Using CP2K 2026.2 with PBE, density is calculated candidate by candidate to find which of 11 crystals that contain platinum reaches 6.4 g/cm³ within 0.2 g/cm³. Each candidate's mean atomic mass, available beforehand, is tabulated below.

| candidate | structure | mean atomic mass (u) |
|---|---|---|
| V2PtP2Br2 | C2/m | 74.1 |
| TiCoCuPt | Pmmm | 91.4 |
| PtSb | NiAs type | 158.4 |
| Ni4Pt2Si3 | Amm2 | 78.8 |
| Ta3Pt5W2 | P4/mmm | 188.6 |
| AlCuAgPt | Pmmm | 98.4 |
| La2AlPtSi2 | Imm2 | 92.7 |
| PtGe | I-4m2 | 133.9 |
| BaSrPt2P2 | P-3m1 | 112.8 |
| Mg2Pt | antifluorite | 81.2 |
| PtRuSiGe | Pm | 99.2 |

For crystals that contain platinum, earlier results show that a higher mean atomic mass mostly goes with a higher density. This trend guides the choice of the next candidate.

We begin with TiCoCuPt, obtaining 11.4 g/cm³. Since the value is too high, V2PtP2Br2 is tried next, having a lower mean atomic mass of 74.1 u. It yields 6.4 g/cm³. Matching the target of 6.4 g/cm³, this crystal is the one sought, found after two runs.